Among 10 crystals that contain lanthanum, we looked for a crystal whose band gap came to 2.17 eV, to within 0.10 eV, running mBJ in VASP for one candidate at a time. We did not relax the structures in these runs. That had been done beforehand with PBE. We already had the mean atomic mass for each candidate, as the table below shows.

```
candidate	structure	mean atomic mass (u)
La3Ti2N3O4	Immm	51.5
La3Ge2N3O4	Immm	55.7
LaP	rock salt	84.9
La2PN	P4/mmm	80.7
LaMgAlO4	I4mm	36.3
KLaTi2O6	Amm2	37.0
La3Si2N3O4	Immm	48.2
LaMgScO4	I4mm	38.9
La2ScAlO6	P4/mmm	44.6
La4P3N	Pm-3m	82.8
```

We relied on a trend from earlier results for crystals that contain lanthanum: a higher mean atomic mass mostly came with a smaller band gap.

First up was La2ScAlO6. Its band gap was 3.32 eV. The value was too high. Next came La3Ge2N3O4, a crystal with a higher mean atomic mass (55.7 u), and it gave 1.34 eV. From the last two results, a straight line gave about 51.0 u as the mean atomic mass to aim for. Among the remaining crystals La3Ti2N3O4 was closest, at 51.5 u, and it gave 1.71 eV. We drew a straight line through the last two points, which hit the target at a mean atomic mass of about 46.3 u. The closest remaining candidate was La3Si2N3O4 (48.2 u), and it came out at 2.18 eV. So this crystal was the one, and the search ended.